### Searching crystals with the Heusler structure for a wanted elastic constant C44

Question: which of the 15 crystals with the Heusler structure reaches an elastic constant C44 of 113.82 GPa, within 3.00 GPa? It is answered by calculating one candidate at a time with PET-OMat-S in UPET 0.3.1. From earlier calculations, the candidates have the volumes per atom shown in the table.

```
candidate  volume per atom (Å³)
AlFe2Si                   11.00
AlCo2Ru                   12.46
Al2NiRu                   12.77
Ni2AgSn                   14.71
Zr2HfAl                   20.97
LiPd2Sb                   16.18
NiAg2Ru                   15.32
Zr2HfIn                   22.25
MnNi2Si                   11.46
TmInFe2                   17.21
Al2CoRu                   12.65
Al2FeRh                   12.65
Zr2HfGa                   20.56
FeCoPt2                   13.84
MnFe2Si                   10.85
```

Since earlier results for crystals with the Heusler structure mostly pair a larger volume per atom with a lower elastic constant C44, this trend directs the search. Starting with Zr2HfGa, the result is 52.30 GPa. Since the value is too low, the search moves to a smaller volume per atom. The choice is FeCoPt2 (13.84 Å³), which gives 111.56 GPa. This is the crystal that was looked for, so the search ends here.